# Which of the crystals of space group R3m has the wanted effective electron mass

Among 10 crystals of space group R3m, one with an effective electron mass of 0.27 mₑ, within 0.01 mₑ, is sought. Calculations with r2SCAN in the unnamed plane-wave code are run one candidate at a time. The minimum direct gap of every candidate is known from earlier calculations. We list them below.

\begin{tabular}{lr}
\hline
candidate & minimum direct gap (eV) \\
\hline
SrZrO2 & 0.9 \\
AlGa2In2As5 & 0.4 \\
HgPbTe2 & 0.7 \\
CdPbTeSe & 1.2 \\
MgGaInO4 & 2.9 \\
Zn3CdSeS3 & 2.0 \\
Zn3CdO4 & 0.5 \\
Al7As5P2 & 2.7 \\
Cd5Te4Se & 0.8 \\
Al2GaB2N5 & 4.1 \\
\hline
\end{tabular}

For crystals of space group R3m, earlier results link the minimum direct gap and the effective electron mass. A larger minimum direct gap mostly means a larger effective electron mass. The choice of candidates follows this rule. For HgPbTe2, the first candidate, the calculated effective electron mass is 0.12 mₑ. Since the value is too low, we move to a larger minimum direct gap. The candidate is CdPbTeSe (1.2 eV), which gives 0.18 mₑ. A straight line through the last two points suggests a minimum direct gap of about 2.0 eV. The candidate left that comes nearest is Zn3CdSeS3, with 2.0 eV. It gives 0.17 mₑ. The result for Zn3CdSeS3 went the wrong way. The minimum direct gap is clearly not the only factor. The search goes on. Since the value is too low, we move to a larger minimum direct gap. The candidate is MgGaInO4 (2.9 eV), which gives 0.27 mₑ. The result is close enough to the target of 0.27 mₑ. This crystal is the answer, found after four runs.